This section describes a search among 13 crystals that contain bromine for an elastic constant C33 of 53.5 GPa, with a tolerance of 3.0 GPa. Calculations are performed with PET-OMat-S in UPET 0.3.1, one candidate at a time.

The formation energy of each candidate, known from earlier calculations, is listed below.

```
candidate           formation energy (eV/atom)
In2Ni3PBr (R3m)                          -0.24
CrCuAsBr (R3m)                           -0.02
Tl3BrCl2 (P-6m2)                         -1.09
AlCuBrN (R3m)                             0.03
K3BaSe2Br (P4/mmm)                       -1.48
Fe2SbBr (R-3m)                            0.43
Cs4NbBiBr12 (R-3m)                       -1.45
ScAlBr6 (R-3)                            -1.44
Rb4CuAsBr3 (P-6m2)                       -1.17
Cd2SbBr (R-3m)                           -0.28
Cs4PBr (R-3m)                            -0.74
Cs2MoBr3Cl3 (R3m)                        -1.48
Li2IBr (R3m)                             -1.50
```

In earlier results for crystals that contain bromine, the elastic constant C33 is mostly higher when the formation energy is higher. The selection of candidates is based on this.

The calculation of Li2IBr is carried out first and gives 27.2 GPa.

The last result falls short of the target. A candidate with a higher formation energy is therefore calculated: Cs4PBr (-0.74 eV/atom), which yields 10.5 GPa.

The result for Cs4PBr moved away from the target, contrary to the rule of thumb, which shows that the formation energy is not the only factor. The search is continued. A higher formation energy is sought in the next candidate because the last result lies below the target. This leads to Fe2SbBr, with 0.43 eV/atom, which gives 60.9 GPa.

From the last two results, a linear estimate points to a formation energy of roughly 0.26 eV/atom. Among those left, AlCuBrN is closest with 0.03 eV/atom. It returns 51.7 GPa.

The target is thereby met within the tolerance, and this crystal is taken as the one looked for.